We want to find, among 11 crystals of 5 elements, one whose mean nearest-neighbour distance is 2.4510 Å to within 0.0300 Å. Each candidate is calculated in turn with PBEsol in the unnamed plane-wave code.

The candidates and their known mean atomic mass are these:

| candidate | structure | mean atomic mass (u) |
|---|---|---|
| Hf4SiGeSn2O16 | P-4m2 | 54.50 |
| Ta2FeRuPb4O12 | I4/mmm | 76.98 |
| ZrHfTa4Nb6N12 | Cm | 71.63 |
| Zr4Hf2Ni3Pt3Ge6 | P-4m2 | 106.61 |
| Nb3Ru3Si2GeSn | Pm | 82.94 |
| SrHfTiPbO6 | Pmmm | 61.72 |
| BaAl2Pb3Bi2O12 | I4mm | 71.14 |
| La2AuPt3Si3Sn | P1 | 126.30 |
| AlGaInAs2P | Cc | 65.39 |
| KLaTaInO6 | P4mm | 56.98 |
| Hf4Ti2SiGeO16 | P-4m2 | 48.60 |

For crystals of 5 elements, a higher mean atomic mass mostly goes with a larger mean nearest-neighbour distance, as earlier results show. We use this to choose among the candidates.

For La2AuPt3Si3Sn, the first candidate, the result is 2.5912 Å.

Since the result is too high, we move to Zr4Hf2Ni3Pt3Ge6, whose mean atomic mass of 106.61 u is lower. Its result is 2.5750 Å.

Being above the target, this points to a lower mean atomic mass, so we try Nb3Ru3Si2GeSn at 82.94 u. It yields 2.4625 Å.

It matches the target of 2.4510 Å, and the search stops with this crystal.